**Picking one of the crystals of space group P4/mmm by its mean nearest-neighbour distance**

Which of 9 crystals of space group P4/mmm reaches a mean nearest-neighbour distance of 2.52 Å, within 0.03 Å? We compute candidates one by one using r2SCAN in VASP. Known beforehand for all candidates, the mean atomic mass is:

| candidate | mean atomic mass (u) |
|---|---|
| In2Co | 96.2 |
| HfTi2NbN4 | 52.9 |
| AlPt5P | 147.6 |
| ZrNbCN | 52.5 |
| CuAgBr2 | 82.8 |
| BaTiAl2O6 | 33.5 |
| Zn5Ni4Ag | 67.0 |
| LiZnAg2 | 72.0 |
| GaTlAs2 | 106.0 |

The choice follows a trend from earlier results: in crystals of space group P4/mmm, the mean atomic mass and mean nearest-neighbour distance mostly rise together, so a higher mean atomic mass points to a larger mean nearest-neighbour distance.

Starting candidate CuAgBr2. Result: 2.80 Å.

Too high. We pick ZrNbCN with a lower mean atomic mass of 52.5 u and obtain 2.26 Å.

A straight line through the last two results puts the target at a mean atomic mass of about 67.1 u. Of the candidates left, Zn5Ni4Ag comes nearest (67.0 u) and gives 2.51 Å.

That settles it. This crystal is the one sought, found after three runs.